**Finding the share of Al replaced by Ru that gives Al (I4/mmm) a chosen lattice parameter a**

For Al (I4/mmm), a lattice parameter a of 2.822 Å is targeted, with a tolerance of 0.001 Å. The share of Al replaced by Ru is varied, and each setting is calculated with PBEsol in the unnamed code. The search is restricted to 0, 1.56, 3.12 and 6.25 %, since runs are possible at these settings alone.

Starting at 0 %, the calculation returns 2.829 Å. The first run was made at an extreme setting. Its result was too high. This left only the settings on one side as candidates. The next choice was 1.56 %, which gave 2.826 Å.

A linear estimate from the last two results points to about 3.6 %. The run at 3.12 %, the closest available setting, gives 2.822 Å. The target was 2.822 Å, and this result lies within the tolerance. The search therefore ends.